The aim is to find the pressure at which Mg2Sn (antifluorite) has a lattice parameter a of 6.729 Å, to within 0.005 Å. Runs are made with MACE-MPA-0 in MACE. Possible runs are restricted to the settings 0, 0.5, 1 and 2 GPa.

Run 1 is at 0 GPa. It gives 6.774 Å. So far the result is too high. From physics we know that pressure usually shortens the lattice parameters. Following that, the next run is at 1 GPa, which gives 6.726 Å.

Since this lies within the tolerance, the setting is accepted and the search ends. Between the runs, an interpolation puts the exact value of 6.729 Å at about 0.937 GPa.